# Finding the share of Ga replaced by In that gives Ga2TeS2 (I4_1md) a chosen mean nearest-neighbour distance

For Ga2TeS2 (I4_1md), we search for the share of Ga replaced by In that brings the mean nearest-neighbour distance to 2.52 Å, allowing a deviation of 0.01 Å. All runs use PBEsol in VASP. Only the following settings are available for runs: 0, 25, 50, 75 and 100 %.

Starting at 25 %, we find 2.37 Å. Too low, but a single point says nothing about the slope. We therefore run at 50 %, which gives 2.39 Å. The last step went the right way but not far enough, so we go further, to 75 %. This gives 2.44 Å. Still short of the target, we go on in the same direction to 100 %, which yields 2.52 Å. That is within the tolerance, and the search is complete.